Picking a crystal by formation energy among crystals that contain indium

Using MACE with MACE-MPA-0, candidates from 12 crystals that contain indium are calculated one by one until the formation energy matches -0.4227 eV/atom within 0.0500 eV/atom. Known from earlier calculations, the mean nearest-neighbour distance of each candidate is given in the following table.

| candidate | structure | mean nearest-neighbour distance (Å) |
|---|---|---|
| Ti3InN4 | Pm-3m | 2.1928 |
| In3Au5Se4 | C2/m | 2.6134 |
| HfIn2CdO6 | P-6m2 | 2.0892 |
| InCu2Ag | F-43m | 2.7502 |
| In2HgS4 | spinel | 2.6070 |
| AlInP2 | P-4m2 | 2.4447 |
| In2CO | Fd-3m | 2.3783 |
| Li4ZnIn2Co | R3m | 2.6976 |
| In12BiSb4AsP6 | Cm | 2.6464 |
| ScGaInSb3 | I4mm | 2.8750 |
| GaInCd4O6 | P2/m | 2.2291 |
| In4Sb2AsP | Cm | 2.6758 |

For crystals that contain indium, the mean nearest-neighbour distance and the formation energy mostly rise together in earlier results, with a larger mean nearest-neighbour distance going with a higher formation energy. The choice below follows this. We start with In3Au5Se4. Its formation energy comes out as -0.0643 eV/atom. That is too high, so the next candidate should have a smaller mean nearest-neighbour distance: AlInP2, with 2.4447 Å. It gives -0.4230 eV/atom. This crystal matches the target of -0.4227 eV/atom within the tolerance, so it is the one we were looking for.